# Locating a required effective hole mass among crystals that contain antimony

Find, among 13 crystals that contain antimony, one with an effective hole mass of 0.645 mₑ within 0.020 mₑ. Each candidate is calculated in turn with LDA in GPAW. Structures: relaxed with PBE+D3(BJ) before the calculations reported here.

Start from band gap, known for each candidate from earlier calculations.

<table>
<tr><th>candidate</th><th>structure</th><th>band gap (eV)</th></tr>
<tr><td>SbAsS2I2</td><td>P2_1/m</td><td>0.828</td></tr>
<tr><td>Sb8Te5S7</td><td>Pm</td><td>0.364</td></tr>
<tr><td>Sb8Te4SeS7</td><td>Pm</td><td>0.421</td></tr>
<tr><td>BiSbI6</td><td>P312</td><td>1.762</td></tr>
<tr><td>Sb8Se5S7</td><td>Pm</td><td>0.808</td></tr>
<tr><td>AgSbP2Se6</td><td>C2</td><td>0.776</td></tr>
<tr><td>Sb4Se3S3</td><td>Pmn2_1</td><td>0.867</td></tr>
<tr><td>Sc2Sb2Te3S3</td><td>Cm</td><td>0.550</td></tr>
<tr><td>Sb4Se5S</td><td>Pmn2_1</td><td>0.750</td></tr>
<tr><td>Sb4Te3Se3</td><td>Pm</td><td>0.502</td></tr>
<tr><td>Sb8Se3S9</td><td>Pm</td><td>0.914</td></tr>
<tr><td>Sb2SeSI2</td><td>Pmc2_1</td><td>1.183</td></tr>
<tr><td>ScBi2SbTe4Se2</td><td>Pm</td><td>0.532</td></tr>
</table>

Guide: in earlier results for crystals that contain antimony, the effective hole mass is mostly larger where the band gap is larger. First, Sb8Te4SeS7. Its effective hole mass comes out as 0.522 mₑ. This is too low, so a crystal with a larger band gap comes next: ScBi2SbTe4Se2, with a band gap of 0.532 eV. It gives 0.171 mₑ. ScBi2SbTe4Se2 goes the wrong way, contrary to the rule of thumb. So band gap is not the whole story. We go on. To bring the value up, we choose a larger band gap. Sb2SeSI2 has 1.183 eV and gives 0.658 mₑ. This crystal meets the tolerance and ends the search.